## Locating a target minimum direct gap within a set of crystals that contain potassium

The aim was to identify, among 9 crystals that contain potassium, a crystal whose minimum direct gap is 8.178 eV to within 0.200 eV, with each candidate calculated in turn by HSE06 in VASP. The crystal structures used in these calculations had previously been relaxed at the PBEsol level.

Each candidate's mean atomic mass, known in advance, is listed below.

```
candidate          mean atomic mass (u)
K5NaSe3 (P-62m)                   50.60
K6SeS2 (I4/mmm)                   41.96
KCdSb (P4/nmm)                    91.09
K3Cr2CuO8 (P-3m1)                 29.49
K2PbO3 (Cmcm)                     55.57
KNaI2 (R-3m)                      78.97
K2Si4O9 (P-1)                     22.30
K2Li8NbVO10 (P1)                  19.89
KBe2BO3F2 (R-3c)                  17.10
```

Earlier results for crystals that contain potassium show that those with a higher mean atomic mass mostly have a smaller minimum direct gap. This guides the choice among the candidates.

We began with KCdSb, whose minimum direct gap comes out as 0.433 eV. Since the result falls short of the target, we moved to a lower mean atomic mass and calculated KBe2BO3F2 (17.10 u), obtaining 8.059 eV. Since this lies within the tolerance, this crystal is the one that was looked for, and two runs were needed in all.